**A target Debye temperature among crystals that contain selenium**

Which of 12 crystals that contain selenium has a Debye temperature of 160 K, within 10 K? We calculate Debye temperature for one candidate at a time, at the MACE-MPA-0 level with MACE.

For each candidate, the volume per atom from earlier calculations is shown below.

| candidate | structure | volume per atom (Å³) |
|---|---|---|
| ZnAlPSe | R3m | 22.0 |
| Mg3SeO6 | R-3 | 10.6 |
| Mg2Cd4Se3S3 | P3m1 | 27.2 |
| ZnCd2HgSe4 | Pm | 28.7 |
| Mg3Te2Se | I-4m2 | 31.7 |
| InPbSe2 | P4/mmm | 28.1 |
| VCr2AlSe6 | R3 | 20.6 |
| PdPt3Te5Se3 | R3 | 23.1 |
| Mg4TeSe2S | Pm | 27.9 |
| CaZrSeO2 | P4/mmm | 19.1 |
| Ga2GeSe | I-42d | 24.7 |
| InSe | Pnnm | 28.8 |

For crystals that contain selenium, earlier results show that a larger volume per atom mostly goes with a lower Debye temperature. This trend guides the choice of the next candidate.

Starting with PdPt3Te5Se3 yields 193 K. Next is Ga2GeSe, whose volume per atom of 24.7 Å³ is larger. Its result is 216 K. This departure for Ga2GeSe shows that volume per atom does not fully determine the outcome. We continue with the remaining candidates. Since the value is too high, Mg2Cd4Se3S3 is tried next, having a larger volume per atom of 27.2 Å³. It yields 211 K. A larger volume per atom is needed, and InSe (28.8 Å³) is calculated next, returning 155 K. With this, the crystal sought is found after four runs.